Which of 11 crystals of two elements has a volume per atom of 17.92 Å³, within 0.50 Å³? We calculate the volume per atom for one candidate at a time with PBE in the unnamed plane-wave code.

The mean atomic mass is already known for each candidate.

| candidate | mean atomic mass (u) |
|---|---|
| Ga2As5 (Cmmm) | 73.4 |
| NaI (R-3m) | 74.9 |
| TeF (zinc blende) | 73.3 |
| Cu2O (antifluorite) | 47.7 |
| BiO5 (P4/mmm) | 48.2 |
| BeH4 (Im-3m) | 2.6 |
| SbC2 (I4/mmm) | 48.6 |
| HfN (Cmmm) | 96.2 |
| Ni2Ir (antifluorite) | 103.2 |
| Ga3In2 (I4/mmm) | 87.8 |
| SnSe (CsCl type) | 98.8 |

A guide for crystals of two elements: when the mean atomic mass is higher, the volume per atom is mostly larger. Earlier results show this.

Starting with Ga3In2, we obtain 24.82 Å³. The value is too high. Next comes TeF, whose mean atomic mass is lower, at 73.3 u. It gives 24.63 Å³. This lies above the target. We move to a lower mean atomic mass and pick SbC2 (48.6 u). It gives 17.95 Å³. This is the crystal we looked for.